# A screen of crystals of three elements by minimum direct gap

We looked among 9 crystals of three elements for one whose minimum direct gap came to 6.2 eV, within 0.2 eV, calculating one candidate after another with r2SCAN in VASP 6.6.1. The atomic positions and cells came from an earlier relaxation with PBEsol. Each candidate's mean atomic mass was already available and is listed below.

| candidate | structure | mean atomic mass (u) |
|---|---|---|
| HfSiO4 | P2 | 45.10 |
| HfSn3O6 | P4/mmm | 63.06 |
| HfTi3O8 | C222 | 37.51 |
| SiGe3O8 | Cmmm | 31.16 |
| BaAl2Te4 | I422 | 100.24 |
| Cd3SeS2 | C2/m | 80.05 |
| KClO3 | Pnma | 24.51 |
| YTaO4 | P-4m2 | 55.64 |
| MgHgS2 | R3m | 72.25 |

Previous calculations on crystals of three elements had shown a tendency for the minimum direct gap to be smaller when the mean atomic mass was higher. That tendency guided which candidate came next.

The search began with MgHgS2, which gave 1.1 eV. Since the value was below the target, KClO3 was tried next, with a lower mean atomic mass of 24.51 u. The result was 6.1 eV. KClO3 gave 6.1 eV, close enough to 6.2 eV. In all, two runs were needed.